Problem: find the biaxial strain in the (0001) plane at which the band gap of SnSe2 (CdI2 type) reaches 0.399 eV within 0.005 eV. The band gap is calculated with PBE+D3(BJ) in VASP 6.6.1. Calculations are available only at the following settings: -1.5, -1, -0.5 and 0 %.

The first run, at 0 %, gives 0.328 eV.

An extreme setting was used first and gave a value below the target. The search is thus confined to the settings on the opposite side, of which -0.5 % is taken next. It yields 0.369 eV.

A straight line through the two most recent runs puts the target at roughly -0.87 %. The next run uses -1 %, the closest possible setting, and yields 0.402 eV.

The tolerance is met, and no further runs are needed. The search took three runs.